Determination of the strain along [0001] under uniaxial stress that gives BeO (wurtzite) the required mean nearest-neighbour distance

This section describes a search for the strain along [0001] under uniaxial stress that brings the mean nearest-neighbour distance of BeO (wurtzite) to 1.6286 Å, within 0.0010 Å. All runs use PBEsol in Quantum ESPRESSO. Runs can be carried out at -3.6, -2.4, -1.2 and 0 % only.

The first run, at 0 %, gives 1.6453 Å. The present value is too high. As stretching a crystal usually moves its atoms apart, the appropriate next setting is -2.4 %. The calculation at this setting gives 1.6290 Å. This result is within the tolerance, and the search ends after two runs.